In this exercise we search among 9 crystals that contain arsenic for one whose band gap is 0.590 eV within 0.050 eV. Each candidate is calculated in turn with AM05 in SIESTA.

The table below gives the mean atomic mass of each candidate, which is known in advance.

```
candidate          mean atomic mass (u)
Al3Ga3Sb2As4 (Cm)                 69.44
NaAsTeSe (P3m1)                   76.12
KMgAs (P4/nmm)                    46.11
Ga5AsP4 (R3m)                     54.74
Bi4As (I4/mmm)                   182.17
NbMoAs2 (P-6m2)                   84.67
In4As2PN (Cm)                     81.76
Al6GaAs6N (Cm)                    49.65
NbAs2 (C2/m)                      80.92
```

Earlier results for crystals that contain arsenic show that mean atomic mass and band gap mostly move in opposite directions, so that a higher mean atomic mass tends to go with a smaller value of band gap. We use this to guide the choice among the candidates.

Beginning with NbMoAs2, we find 0.000 eV. We are below the target and therefore move to a lower mean atomic mass. For KMgAs, at 46.11 u, we find 1.249 eV. A straight line through the last two results puts the target at a mean atomic mass of about 66.46 u. Of the candidates left, Al3Ga3Sb2As4 comes nearest with 69.44 u, and it gives 0.668 eV. Joining the last two results by a straight line, we expect the target near a mean atomic mass of 72.57 u. The closest remaining candidate is NaAsTeSe, at 76.12 u, which yields 0.592 eV. With this result the search ends, since the crystal matches the target of 0.590 eV.